## The maximum zone-centre phonon frequency without LO shift of crystals of two elements: a search for a wanted value

The task is to find, among 10 crystals of two elements, a crystal with a maximum zone-centre phonon frequency without LO shift of 295.5 cm⁻¹, within 20.0 cm⁻¹. We calculate the maximum zone-centre phonon frequency without LO shift for one candidate after another, with PBE+D4 in CP2K. From earlier calculations, the volume per atom of each candidate is already known. The values are listed below.

```
candidate    structure  volume per atom (Å³)
BaHg         CsCl type                 35.60
CuSe3           P4/mmm                 20.91
ZnAu         CsCl type                 15.54
CdSe          wurtzite                 28.92
CdCl2             R-3m                 25.36
ZnO           P4_2/mnm                 12.72
InP        zinc blende                 25.76
CuO           P4_2/mmc                 11.08
InTe               R3m                 35.54
AgI          rock salt                 27.79
```

To choose among the candidates, we use a trend seen in earlier results for crystals of two elements: those with a larger volume per atom mostly show a lower maximum zone-centre phonon frequency without LO shift.

1. The calculation for ZnO comes first and gives 562.8 cm⁻¹.
2. That lies above the target, so we look for a larger volume per atom. The choice is InP, whose volume per atom is 25.76 Å³, and the result is 297.1 cm⁻¹.

This crystal is the one we were looking for, so the search ends here.